We want the strain along [100] under uniaxial stress that brings the mean nearest-neighbour distance of ZrTi7Si8 (Pmmm) to 2.605 Å, give or take 0.001 Å. Calculations with PBEsol, run in GPAW 26.7.0, are used to find it. We can run at -1, 0, +1 and +2 % and at no other settings.

A first calculation at 0 % comes out at 2.617 Å. Too high so far. A second run at +1 % is needed to see which way to move. Result: 2.610 Å. Drawing a straight line through the last two points puts the target near +1.7 %. We run the nearest available setting, +2 %, and get 2.605 Å. That is near enough to 2.605 Å. Search finished after three runs.